Using vdW-DF-cx in SIESTA 5.4.2, candidates from 9 crystals of space group Pmm2 are calculated one after another to find a formation energy of -0.615 eV/atom, within 0.100 eV/atom.

For each candidate, the mean nearest-neighbour distance is already known from earlier calculations:

| candidate | mean nearest-neighbour distance (Å) |
|---|---|
| NbPtIrMo5 | 2.55 |
| SiSnPbC | 2.22 |
| Mg3ZnO4 | 2.03 |
| ZrHfTiSiO8 | 1.84 |
| Ca3SbAs | 2.97 |
| TiHgCl2O2 | 2.18 |
| Ti2VMoSi4 | 2.60 |
| Hf3Zn | 2.98 |
| Mo3SnSe4S4 | 2.49 |

Earlier results for crystals of space group Pmm2 show that those with a larger mean nearest-neighbour distance mostly have a higher formation energy, and this guides the choice. Starting with ZrHfTiSiO8, the calculation gives -3.235 eV/atom. This is too low, so a crystal with a larger mean nearest-neighbour distance is next: Ti2VMoSi4, with 2.60 Å. It gives -0.434 eV/atom. From a linear estimate through the last two results, the target lies near a mean nearest-neighbour distance of 2.55 Å. The closest remaining candidate is NbPtIrMo5, at 2.55 Å, which gives -0.151 eV/atom. This does not follow the rule of thumb: NbPtIrMo5 lies further from the target than before, so more than the mean nearest-neighbour distance is involved. The search continues. Since the result is above the target, the next candidate has a smaller mean nearest-neighbour distance. The choice is Mo3SnSe4S4 (2.49 Å), which gives -0.587 eV/atom. Thus the crystal being looked for is found after four runs.